Screening crystals that contain titanium by effective hole mass

Among 14 crystals that contain titanium, we look for one with an effective hole mass of 0.661 mₑ ± 0.060 mₑ. Candidates are calculated one by one with PBEsol in GPAW. Known band gaps from earlier calculations, one per candidate:

| candidate | structure | band gap (eV) |
|---|---|---|
| Rb2Ti2Ag2PN3 | Fmm2 | 0.45 |
| TiSi2Ge4SnO16 | Pmm2 | 1.65 |
| Zr3TiO8 | I-42m | 3.39 |
| HfTiSi2O8 | I-4m2 | 2.66 |
| TiSi4C5 | P3m1 | 1.03 |
| Mg2TiO4 | I-42d | 4.27 |
| TiCoP | half-Heusler | 1.41 |
| YTi2NbO8 | I-4 | 2.46 |
| TiSiO4 | Pmn2_1 | 1.66 |
| BaTi2PbO6 | Pmc2_1 | 2.06 |
| TiGe3O8 | C2/m | 1.69 |
| ZrTi3S7O | Cm | 0.45 |
| HfTiS4 | I4_1/amd | 1.09 |
| TiSnC2 | P-4m2 | 0.65 |

The choice follows a trend from earlier results for crystals that contain titanium: where the band gap is larger, the effective hole mass is mostly larger as well. The search starts with HfTiS4, which yields 0.868 mₑ. To bring the value down, the next choice has a smaller band gap: TiSnC2, with 0.65 eV, giving 0.624 mₑ. This crystal is the one that was looked for, so the search ends after two runs.